Target: a basal-plane Drude plasma energy of 7.146 eV for AlNi (CsCl type), within 0.010 eV. Variable: biaxial strain in the (001) plane. Method: PBE in VASP. Runs are available only at -1.5, -0.75, +0.75 and +1.5 %.

Starting at -1.5 %, the calculation gives 7.034 eV. The first run used the setting at one end of the range, and its value came out too low. That leaves only the settings on one side, so -0.75 % is tried next. It gives 7.111 eV. The step was in the right direction but too small. At +0.75 %, further along, the result is 7.172 eV. The search ends without a match. Settings -0.75 % and +0.75 % are adjacent and bracket the target of 7.146 eV. Neither result is within tolerance. Closest: +0.75 %, with 7.172 eV. A straight line between them gives about +0.11 %.